## Search among crystals of space group C2 that contain nitrogen for a crystal with a prescribed mean nearest-neighbour distance

Calculations with UPET 0.3.1 at the PET-MAD-S 1.6 level were carried out candidate by candidate to find which of 11 crystals of space group C2 that contain nitrogen has a mean nearest-neighbour distance of 2.16 Å within 0.02 Å. Each candidate's mean atomic mass, known in advance, is listed below.

```
candidate    mean atomic mass (u)
Ga3In2As3N2                  69.2
Al5Sb2AsN2                   48.1
YScAl3GaN6                   30.7
In5Sb2AsN2                   92.1
Zr6Hf2C3N5                   63.1
Al2B3N5                      15.6
Nb4AsN3                      61.1
CuAsN2                       41.6
B5Sb2AsN2                    40.1
Ga5Sb2AsN2                   69.5
ZrSi2Ge3N8                   34.1
```

Earlier results for crystals of space group C2 that contain nitrogen show that those with a higher mean atomic mass mostly have a larger mean nearest-neighbour distance. This guides the choice among the candidates.

We began with B5Sb2AsN2, whose mean nearest-neighbour distance comes out as 1.79 Å.

Being too low, this led us to a candidate with a higher mean atomic mass, namely Ga5Sb2AsN2 (69.5 u), for which the calculation gives 2.16 Å.

With this result, the search has found the crystal it was looking for, after two runs.